Searching crystals that contain iron for a crystal with a chosen density

This search aims to find which of 13 crystals that contain iron reaches a density of 5.0 g/cm³, to within 0.2 g/cm³. The calculations use PET-OMat-S in UPET, one crystal after another. The following table gives the known mean atomic mass for every candidate.

| candidate | mean atomic mass (u) |
|---|---|
| Ta4Fe2IrOs (R-3m) | 152.24 |
| Nb2Fe8WMo (P3m1) | 76.03 |
| FeSbTe (P2_1/c) | 101.73 |
| FeMo2 (P-3m1) | 82.58 |
| Y3Sc3FeSbP (Pm) | 67.80 |
| FeNiPdRh (Pmmm) | 80.97 |
| Fe3Ni8Pt (Pmmm) | 69.35 |
| La2Al3Fe (R-3m) | 69.10 |
| Fe3Co3Pb2C2 (P-4m2) | 78.28 |
| MnFeCoNi (Pmmn) | 57.10 |
| FeNi2Sb (Heusler) | 73.75 |
| MnFePd6 (P4/mmm) | 93.66 |
| SrFe2As2 (I4/mmm) | 69.83 |

For crystals that contain iron, previous calculations show that those with a higher mean atomic mass usually also have a higher density, and the search makes use of this trend. The first candidate is MnFePd6, and its density comes out at 10.5 g/cm³. Being too high, the result points towards a lower mean atomic mass, so Y3Sc3FeSbP is tried next. Its mean atomic mass is 67.80 u, and it yields 4.9 g/cm³. The result sits close enough to the target to settle the matter, and the search ends with this crystal after two runs.